Our question concerns HfTi3O8 (Immm): for which biaxial strain in the (001) plane is its effective hole mass equal to 2.150 mₑ, within a tolerance of 0.005 mₑ? We answer it by calculation, using VASP 6.6.1 with r2SCAN. The available settings are limited to 0, +1.2, +2.4 and +3.6 %, and the answer must be sought among these.

At +3.6 %, the calculated value is 2.094 mₑ.

With the first run at an end of the range and its result too low, the remaining candidates lie on one side. +1.2 % is run next and gives 2.147 mₑ.

Since this value is close enough to the target of 2.150 mₑ, the search is complete. It took two runs.